The question was which biaxial strain in the (0001) plane gave VSiC2 (P3m1) a strain normal to the plane of 1.1 %, within 0.1 %. It was answered with calculations using PBEsol in VASP 6.6.1. The set of settings at which runs could be made was restricted to -1.6, -0.8, +0.8 and +1.6 %.

The search began at +1.6 %, which gave -1.2 %. At this point the result was too low. It is known that a crystal that is stretched in a plane usually gets thinner across it. The search therefore moved to -0.8 %, which gave 0.6 %. The last two runs, joined by a straight line, pointed to about -1.47 %. At -1.6 %, the closest available setting, the result was 1.2 %. This was within the tolerance of the target, and the search ended after three runs.

Each run from the steps above appears in the table below, listed in the order of execution.

```
strain (%)  normal strain (%)
1.6                      -1.2
-0.8                      0.6
-1.6                      1.2
```